Here 14 films that contain tungsten are screened for a surface energy of 1.62 J/m², with a tolerance of 0.10 J/m², by calculating one candidate after the other with MACE-MPA-0 in MACE. Here are the values of mean nearest-neighbour distance for the candidates, all from earlier calculations:

```
candidate       crystal structure    film  mean nearest-neighbour distance (Å)
Nb2WCN2(11-20)               P3m1   7.4 Å                               2.1048
NiPtW(100)                   Imm2   5.4 Å                               2.5621
VW2(001)                     Fmmm  13.0 Å                               2.6842
IrWO4(001)                 P2_1/c   5.2 Å                               1.8730
WMo3C4(100)                  Imm2   4.3 Å                               2.0897
WO3(11-20)                 P6/mmm   8.6 Å                               1.9154
TaWSi4(100)                  C2/m  12.0 Å                               2.5891
TiAl6W(010)                  C2/m   9.5 Å                               2.6260
W4Mo3(001)                 I4/mmm  11.0 Å                               2.7134
WP2(010)                   Cmc2_1  16.6 Å                               2.2756
WP(11-20)                 WC type   8.0 Å                               2.4250
PdPtW(100)                   Imm2   5.5 Å                               2.5947
YWO4(010)                    Cmmm   3.4 Å                               2.0613
W4Mo(0001)                   R-3m  18.2 Å                               2.6953
```

The choice of candidates is guided by earlier results for films that contain tungsten, in which a larger mean nearest-neighbour distance has mostly gone together with a higher surface energy.

PdPtW(100) was calculated first and gives a surface energy of 2.48 J/m². As the result lies above the target, the search continues with WP2(010), where the mean nearest-neighbour distance is smaller at 2.2756 Å, and obtains 1.20 J/m². From a straight line through the last two points, the target should lie at a mean nearest-neighbour distance of around 2.3803 Å. WP(11-20), at 2.4250 Å, is the closest of those left and gives 2.19 J/m². Going by the results so far and the rule that guided the search, the crystal we want should have a mean nearest-neighbour distance somewhere between 2.2756 Å and 2.4250 Å, but none of the candidates still untried falls in that range. The closest result came from WP2(010), at 1.20 J/m², so this is where the search ends after three runs.